Calculations with PET-OMAD-S in UPET determine at which pressure the lattice parameter c of HfSnPb2O6 (P4/mmm) reaches 7.9356 Å, to within 0.0100 Å. No setting other than 0, 5, 10, 15 and 20 GPa can be run.

Starting at 0 GPa, the value is 8.1360 Å. The value so far is too high. Since pressure usually shortens the lattice parameters, the next run uses 10 GPa, which gives 7.9947 Å. Drawing a straight line through the last two points puts the target near 14.2 GPa. At 15 GPa, the nearest available setting, the value is 7.9355 Å. This meets the target: at 15 GPa, the value is 7.9355 Å, after three runs.